### Screening crystals of space group P4/mmm for a target electronic permittivity

Task: find which of 10 crystals of space group P4/mmm has an electronic permittivity of 7.96, within 0.20. Electronic permittivity calculated one candidate at a time with LDA in VASP 6.6.1.

Known values of minimum direct gap from previous calculations, per candidate:

\begin{tabular}{lr}
\hline
candidate & minimum direct gap (eV) \\
\hline
ZrGe2SnO6 & 1.65 \\
Sr2ZrPbO6 & 2.41 \\
ScTaPb2O6 & 1.88 \\
Ca2TaAlO6 & 2.23 \\
Ca2ZrSnO6 & 3.78 \\
ScTaSn2O6 & 1.51 \\
MgZnO2 & 3.16 \\
Ca2ZrPbO6 & 2.62 \\
Mg3ZnO4 & 3.84 \\
Ba2ZrPbO6 & 1.99 \\
\hline
\end{tabular}

Previous results for crystals of space group P4/mmm: larger minimum direct gap, mostly lower electronic permittivity. Used to order the candidates. Start with Sr2ZrPbO6: 4.80. To bring the result up, ScTaSn2O6 is calculated next, with a smaller minimum direct gap of 1.51 eV. It gives 7.93. This crystal fits. No further candidates checked.